Biaxial strain in the (0001) plane required for a target mean nearest-neighbour distance in Zn2CdSeS2 (P3m1)

The biaxial strain in the (0001) plane at which Zn2CdSeS2 (P3m1) has a mean nearest-neighbour distance of 2.380 Å (tolerance 0.002 Å) is determined from a series of PBEsol calculations with VASP. Calculations are available only at -2.4, -1.2, 0, +1.2 and +2.4 %.

Starting at 0 %, the value obtained is 2.388 Å. It is known that stretching a crystal usually moves its atoms apart. As the value so far is too high, the search continued with -2.4 %. The result was 2.371 Å. By a linear estimate from the two latest runs, the target lies at about -1.1 %. The run is made at -1.2 %, the nearest possible setting, and gives 2.380 Å. The deviation from the target 2.380 Å is within the tolerance, so the search stops here.